# Identification of a crystal with a specified mean nearest-neighbour distance among crystals that contain arsenic

Which of 11 crystals that contain arsenic has a mean nearest-neighbour distance of 1.830 Å, within 0.040 Å? Candidates were calculated one at a time using MACE-MPA-0 in MACE. The mean atomic mass of each candidate was already known and is listed below.

| candidate | mean atomic mass (u) |
|---|---|
| CsAsO2 (P6_3/mmc) | 60 |
| SmAsO4 (I4_1/a) | 48 |
| Al2InBAs4 (Cm) | 60 |
| CaAgAs (P6_3/mmc) | 74 |
| Ca3Li3SbAsP (P-6) | 41 |
| Y2AsPO8 (I-42d) | 34 |
| B2AsPO8 (I-4) | 21 |
| Ca2As2O7 (C2/m) | 31 |
| Sb3As (R-3m) | 110 |
| Al4SbAs2P (Pmm2) | 51 |
| Ni2SiAs (Pmn2_1) | 55 |

Among crystals that contain arsenic, earlier data showed mean atomic mass and mean nearest-neighbour distance mostly rising together: a higher mean atomic mass usually meant a larger mean nearest-neighbour distance. Candidates were picked accordingly.

1. Ni2SiAs was calculated first. Its mean nearest-neighbour distance came out at 2.327 Å.
2. Since the value exceeded the target, Ca2As2O7 was chosen for its lower mean atomic mass of 31 u. The result was 1.825 Å.

This crystal satisfied the criterion, and the search was closed.